Among 11 crystals that contain bromine, a crystal is sought whose minimum direct gap equals 6.611 eV to within 0.070 eV. Candidates are calculated one after the other with PBE0@PBE in GPAW. All values refer to crystal structures that had been relaxed with PBEsol in an earlier step.

The following table gives the mean atomic mass of every candidate, which is known in advance.

```
candidate	mean atomic mass (u)
Cs2BrCl (P4/mmm)	95.3
RbBrF6 (R-3)	34.9
KTlBr2 (P-3m1)	100.8
KBr (rock salt)	59.5
Rb2BrCl (P4/mmm)	71.6
SrBr2 (fluorite)	82.5
CsBr (rock salt)	106.4
Na2BrCl (P4/mmm)	40.3
Cs2Pb2Br5Cl (Fmm2)	111.5
Cs3I2Br (C2/m)	122.1
K2BrCl (P4/mmm)	48.4
```

Earlier results for crystals that contain bromine show that those with a higher mean atomic mass mostly have a smaller minimum direct gap. This guides the choice of candidates.

The first candidate is Cs2Pb2Br5Cl, whose minimum direct gap comes out as 3.029 eV.

Since the value is too low, a candidate with a lower mean atomic mass follows, namely Na2BrCl with 40.3 u. The calculation gives 6.599 eV.

The result matches the target of 6.611 eV, so this is the crystal that was looked for.